This section locates, by PET-OMat-S calculations in UPET 0.3.1, the strain along [100] under uniaxial stress for which the density of Co2WMoO8 (P2) equals 6.50 g/cm³ within 0.01 g/cm³. Calculations are available only at -3.6, -2.4, -1.2 and 0 %.

A first run at -3.6 % returns 6.53 g/cm³. It is known that stretching a crystal usually lowers its density. As the result was too high, the search moved to -2.4 % and obtained 6.50 g/cm³. This result lies within the tolerance, which ends the search after two runs.